## SiC (zinc blende): the thickness of a hydrogen-capped film with (110) faces that gives the wanted ionisation energy

For SiC (zinc blende), the thickness of a hydrogen-capped film with (110) faces giving an ionisation energy of 5.677 eV (within 0.007 eV) is determined by a series of HSE06@PBE runs in GPAW. Prior to these calculations, the structures had been relaxed with PBE. No settings other than 6.2, 10.8, 15.5 and 20.1 Å were considered in the runs.

At 6.2 Å, the first run yields 5.777 eV. A value that is too high was obtained in the first run, which used the extreme setting. Only one side is therefore left, and 10.8 Å is run next, giving 5.674 eV. The target of 5.677 eV is met within the tolerance, and the search is stopped.